Question: for which pressure is the volume per atom of Cd2HgSeS2 (P3m1) equal to 25.966 Å³, within 0.050 Å³? I settle it with calculations at the SevenNet-0+D3(BJ) level in SevenNet 0.13.0. Only the following settings can be computed: 0, 0.5, 1, 1.5 and 2 GPa.

At 0.5 GPa I obtain 26.445 Å³.

So far the value is too high. From physics, pressure lowers the volume per atom. I therefore continue with 1.5 GPa, and the result is 25.982 Å³. This satisfies the tolerance, so no further run is needed.